### Ionisation energy search among films that contain oxygen

Candidates: 12 films that contain oxygen. Target ionisation energy 5.934 eV ± 0.100 eV. One calculation per candidate, r2SCAN, VASP 6.6.1. From earlier calculations, mean nearest-neighbour distance is already available for each candidate:

```
candidate,crystal structure,film,mean nearest-neighbour distance (Å)
Al2O3(11-20),R3m,4.5 Å,1.763
CsClO3(11-20),R3m,9.5 Å,1.826
Ti2N2O(010),Cc,5.1 Å,1.874
ZnO(10-10),wurtzite,8.4 Å,1.905
KTcO4(001),I4_1/a,9.4 Å,1.888
GeO2(0001),P3_221,5.7 Å,1.695
CdO(001),rock salt,9.4 Å,2.356
Li2SiO3(110),Cmc2_1,4.7 Å,1.684
BaCeO3(001),Pnma,6.2 Å,2.239
Nb2O5(010),Pmmn,12.9 Å,1.860
MgZnO2(001),I4_1/amd,10.6 Å,2.095
NaSbO2(001),C2/c,10.9 Å,2.049
```

Among films that contain oxygen, those with a larger mean nearest-neighbour distance have mostly had a lower ionisation energy in earlier results, so the search uses mean nearest-neighbour distance as a guide.

Began with KTcO4(001), which gives 7.944 eV.

Above target, so larger mean nearest-neighbour distance next: CdO(001), mean nearest-neighbour distance 2.356 Å, gives 5.005 eV.

From the last two results, linearly, target at mean nearest-neighbour distance ≈ 2.208 Å. BaCeO3(001) comes closest with 2.239 Å and gives 5.034 eV.

To bring the result up, MgZnO2(001) is calculated next, with a smaller mean nearest-neighbour distance of 2.095 Å. It gives 4.589 eV.

MgZnO2(001) moved the result away from the target, against the rule of thumb. Mean nearest-neighbour distance does not decide alone. Search continues. To bring the result up, ZnO(10-10) is calculated next, with a smaller mean nearest-neighbour distance of 1.905 Å. It gives 5.884 eV.

This crystal fits. No further candidates checked.